The aim is the biaxial strain in the (0001) plane at which the density of Co4SiGe3 (R3) comes to 8.25 g/cm³, within 0.02 g/cm³. The runs use MACE-MPA-0 in MACE. Calculations are available only at -1, 0, +1 and +2 %.

Starting at 0 %, the value is 8.36 g/cm³. So far the result is too high. Because stretching a crystal usually lowers its density, the search moves to +1 %. The result there is 8.25 g/cm³. The value falls within the tolerance, and no further runs are needed.